### Screening crystals with the Heusler structure for a target degree of spin polarisation near the Fermi level

This memo covers a search through 8 crystals with the Heusler structure for a degree of spin polarisation near the Fermi level of 73.17 %, with a tolerance of 2.00 %. I run TPSS calculations in VASP on one candidate at a time. The candidates and their volumes per atom, taken from earlier calculations, are listed below.

```
candidate  volume per atom (Å³)
MnGaPt2                   14.72
MnGaPd2                   14.47
MnGaNi2                   11.81
MnAg2Sn                   18.06
MnNi2Sn                   13.41
HfVFe2                    13.38
MnAlCu2                   12.65
MnAlCo2                   11.25
```

Earlier results for crystals with the Heusler structure show that those with a larger volume per atom mostly have a lower degree of spin polarisation near the Fermi level. This relation guides the choice among the candidates.

The first candidate is MnGaPt2, with a degree of spin polarisation near the Fermi level of 17.39 %.

The value lies below the target, which points to a smaller volume per atom. The next candidate is MnAlCo2, with 11.25 Å³, and it yields 83.89 %.

The straight line through the last two results meets the target near a volume per atom of 11.81 Å³, so I ran MnGaNi2, whose volume per atom of 11.81 Å³ is the closest left. It gives 34.63 %.

Result: no match. Based on the results so far and the search rule, the crystal I am looking for should have a volume per atom between 11.25 Å³ and 11.81 Å³, but none of the untried candidates falls in that range. The closest was MnAlCo2, at 83.89 %. Total effort: three runs.